Which of 11 crystals that contain mercury has a Debye temperature of 96 K, within 5 K? The Debye temperature is calculated with PET-MAD-S 1.6 in UPET for one candidate at a time. The search can draw on the mean atomic mass of each candidate, already known and given in the table below.

| candidate | structure | mean atomic mass (u) |
|---|---|---|
| Al2HgS4 | I-4 | 54.68 |
| MgIn4HgS8 | F-43m | 67.19 |
| MgHgS2 | R3m | 72.25 |
| HgZnTe2 | R3m | 130.29 |
| HgTe | P3_121 | 164.09 |
| CdHg2Te2Se | P3m1 | 141.29 |
| ZnHg3Te3Se | R3m | 141.12 |
| LuCuHgAs2 | P3m1 | 117.79 |
| TiCu2HgTe4 | I-42m | 110.74 |
| CdHgTeS | P3m1 | 118.16 |
| Hg5SeS4 | R3m | 121.02 |

For crystals that contain mercury, previous results indicate that the Debye temperature is mostly lower where the mean atomic mass is higher. The search uses this to select candidates. For Hg5SeS4, the first candidate, the calculated Debye temperature is 145 K. This is too high, so a crystal with a higher mean atomic mass comes next: CdHg2Te2Se, with a mean atomic mass of 141.29 u. It gives 128 K. To bring the value down, a crystal with a higher mean atomic mass is needed. HgTe, with 164.09 u, gives 95 K. It is thus the crystal that was looked for.